The band gap of 14 crystals of two elements is to be calculated with revPBE in the unnamed code, one candidate at a time, until one meets 4.1 eV within 0.2 eV.

The following table collects the mean atomic mass, which is known in advance for all candidates.

<table>
<tr><th>candidate</th><th>structure</th><th>mean atomic mass (u)</th></tr>
<tr><td>CdTe</td><td>zinc blende</td><td>120</td></tr>
<tr><td>ZrC</td><td>NiAs type</td><td>52</td></tr>
<tr><td>Li2Se</td><td>antifluorite</td><td>31</td></tr>
<tr><td>CoAl</td><td>CsCl type</td><td>43</td></tr>
<tr><td>MgS</td><td>rock salt</td><td>28</td></tr>
<tr><td>SiO2</td><td>P4_12_12</td><td>20</td></tr>
<tr><td>SnS</td><td>Cmcm</td><td>75</td></tr>
<tr><td>TaRu</td><td>CsCl type</td><td>141</td></tr>
<tr><td>TaC</td><td>rock salt</td><td>96</td></tr>
<tr><td>Ga2O3</td><td>corundum</td><td>37</td></tr>
<tr><td>MnSe</td><td>rock salt</td><td>67</td></tr>
<tr><td>K2O</td><td>antifluorite</td><td>31</td></tr>
<tr><td>HfB</td><td>rock salt</td><td>95</td></tr>
<tr><td>CoSb3</td><td>skutterudite</td><td>106</td></tr>
</table>

Among crystals of two elements, a higher mean atomic mass has mostly gone with a smaller band gap in earlier results, which helped direct the search.

The first calculation, for HfB, yields 0.0 eV.

This is too low, so a crystal with a lower mean atomic mass comes next: SiO2, whose mean atomic mass is 20 u. It gives 5.6 eV.

With the result too high, the search moves to ZrC, whose mean atomic mass of 52 u is higher, and obtains 0.0 eV.

A straight line through the last two results puts the target at a mean atomic mass of about 29 u. Of the remaining candidates, MgS comes closest (28 u), and it gives 2.8 eV.

After four runs, no untried candidate remains with a mean atomic mass between 20 u and 28 u, which is the interval where the results and the guiding rule place the wanted crystal. Of the crystals computed, MgS came closest, with 2.8 eV.